**HgS (zinc blende): setting the bulk modulus by varying the share of Hg replaced by Be**

A bulk modulus of 61.17 GPa, within 2.00 GPa, is targeted for HgS (zinc blende) by varying the share of Hg replaced by Be. All runs were made in VASP 6.6.1 with PBEsol. Runs can only be performed at the following settings: 0, 25, 50, 75 and 100 %.

The first run, at 25 %, gives 67.88 GPa.

As the result is too high and the direction is not yet clear from one point, 0 % was tried as well. This gives 60.24 GPa.

The result is close enough to the target of 61.17 GPa, and two runs were needed in total.

An interpolation between the calculated points places exactly 61.17 GPa at roughly 3.0 %.